## Screening of crystals that contain bismuth by transverse speed of sound

The transverse speed of sound was to come to 3.76 km/s, within 0.08 km/s, for one of 11 crystals that contain bismuth. The candidates were calculated singly with SevenNet-0+D3(BJ) in SevenNet 0.13.0. The candidates, with their mean atomic mass as already known:

| candidate | mean atomic mass (u) |
|---|---|
| Ga2InBiO6 (P-3m1) | 56 |
| TaBi3O7 (P-1) | 84 |
| ScGa2BiO6 (R3) | 49 |
| Bi4S4I3Cl (Pm) | 115 |
| Al2BiAs (P-4m2) | 84 |
| NaZr2BiO6 (P4/mmm) | 51 |
| In2BiSb (P-4m2) | 140 |
| LiSn2BiO6 (P4/mmm) | 55 |
| NaSn2BiO6 (P4/mmm) | 57 |
| NaHf2BiO6 (P4/mmm) | 68 |
| NaTi2BiO6 (Fm-3m) | 42 |

Previous results for crystals that contain bismuth indicated that the transverse speed of sound mostly fell as the mean atomic mass rose, those with a higher mean atomic mass having a lower transverse speed of sound. The search followed this. Bi4S4I3Cl came first and gave a transverse speed of sound of 1.17 km/s. Being too low, the result pointed to a lower mean atomic mass. NaTi2BiO6 (42 u) was calculated next and gave 3.74 km/s. This one fell within the tolerance and was taken as the result of the search for 3.76 km/s.